### Adjusting biaxial strain in the (0001) plane to reach a target density in Ta5V2SiC6 (R3m)

At which biaxial strain in the (0001) plane does Ta5V2SiC6 (R3m) have a density of 11.341 g/cm³, to within 0.020 g/cm³? Calculations with PET-OMat-S in UPET 0.3.1 are used to answer this. At present, the calculations can be carried out at 0, +1, +2 and +3 % only.

A first run at 0 % comes out at 11.456 g/cm³.
Our value at this stage is too high, and stretching a crystal usually lowers its density. The next setting is therefore +2 %, with a result of 11.208 g/cm³.
The linear estimate through the last two points is about +0.9 %. At +1 %, the nearest setting available, the result is 11.330 g/cm³.
At +1 %, the result of 11.330 g/cm³ lies within the tolerance, so the search ends after three runs.